### Searching crystals of four elements for a target formation energy

This record follows a search through 10 crystals of four elements for a formation energy of -2.6290 eV/atom, within 0.0800 eV/atom. Each candidate is calculated in turn with PBEsol, using VASP 6.6.1.

The mean nearest-neighbour distance of each candidate is known from earlier calculations and is listed below.

| candidate | structure | mean nearest-neighbour distance (Å) |
|---|---|---|
| Sr2SiGeO6 | Fm-3m | 1.99 |
| Rb4PdPtCl8 | I4/mmm | 2.59 |
| NbTl3Se2S2 | Fmm2 | 2.60 |
| TiTa2Nb2N5 | P-6m2 | 2.20 |
| MoPbSO2 | P4/mmm | 2.24 |
| Al2GaAs2N | I-4m2 | 2.21 |
| CsKSn2I6 | P4/mmm | 3.32 |
| ZrHfAsC | P3m1 | 2.42 |
| SiGePb2O8 | Pm | 1.93 |
| Ca2ScPO6 | I4/m | 1.89 |

In earlier results for crystals of four elements, the formation energy was mostly higher when the mean nearest-neighbour distance was larger. The next candidate is chosen with this in mind.

We start with Rb4PdPtCl8. Its formation energy is -1.4096 eV/atom. Since the result exceeds the target, the next choice is Sr2SiGeO6, whose mean nearest-neighbour distance of 1.99 Å is smaller. It yields -2.6358 eV/atom. This crystal meets the target of -2.6290 eV/atom, and the search stops after two runs.